Using r2SCAN in VASP, I searched for the strain along [001] under uniaxial stress that brings the mean nearest-neighbour distance of ZrNbCN (P4/mmm) to 2.217 Å, within 0.002 Å. The settings are limited to -1.5, -1, -0.5 and 0 %, so any run has to use one of them.

My first run was at 0 %. It gave 2.252 Å. At this point the result was too high. It is known that stretching a crystal usually moves its atoms apart, and that told me which side to search on. The next setting was -0.5 %, with a result of 2.240 Å. A straight line through the last two runs reaches the target at about -1.46 %. The nearest setting available is -1.5 %, and it gave 2.218 Å. Since this lies within the tolerance, no further runs were needed. The search took three runs in total.

Here is the complete list of runs, in the sequence in which I made them:

```
strain (%)  mean nearest-neighbour distance (Å)
0                                         2.252
-0.5                                      2.240
-1.5                                      2.218
```